### Tuning the volume per atom of Fe2CoNi (P4/mmm) through the biaxial strain in the (001) plane

The aim of this part of the work was to locate the biaxial strain in the (001) plane for which the volume per atom of Fe2CoNi (P4/mmm) equals 11.535 Å³ within a tolerance of 0.004 Å³. The calculations were carried out with MEAM in LAMMPS. Since runs are possible only at -1, -0.5, 0, +0.5 and +1 %, the answer is restricted to these values.

An initial calculation at 0 % yields 11.557 Å³. It is known that stretching a crystal usually gives it more volume. As the current result was too high, this pointed to -0.5 % as the next setting, and the run there gave 11.537 Å³. This value lies within the tolerance, so the search was complete after two runs.